# Finding a crystal with a set effective electron mass among crystals of space group Amm2

To find the crystal among 9 crystals of space group Amm2 whose effective electron mass is 0.30 mₑ, within 0.06 mₑ, the candidates were calculated one by one with CP2K at the PBEsol level. The geometries were not relaxed as part of these calculations, but had been relaxed beforehand with PBE.

Earlier calculations provide the band gap of all the candidates, and these values are collected in the following table.

```
candidate      band gap (eV)
CsLuTi2O6               2.71
ZrHf3O8                 4.34
Ba3ZrSnPbO9             0.72
RbLuTi2O6               2.43
Zr3HfS8                 0.79
ZrHfSn2Pb4O12           1.88
Ba3HfTi2O9              2.16
Ba2CaTi3O9              2.21
KLuTi2O6                2.38
```

For crystals of space group Amm2, earlier results indicate that a larger band gap usually goes together with a larger effective electron mass. This helped in deciding which candidate to try.

I started with RbLuTi2O6, and its effective electron mass comes out as 2.77 mₑ. This is too high, so the next candidate should have a smaller band gap: Ba3ZrSnPbO9, with a band gap of 0.72 eV, which gives 0.23 mₑ. A straight line through the last two results puts the target at a band gap of about 0.77 eV. Of the remaining candidates, Zr3HfS8 comes closest with 0.79 eV, and it gives 0.27 mₑ. Since this result lies within the tolerance, this crystal is the one being looked for, and the search was complete after three runs.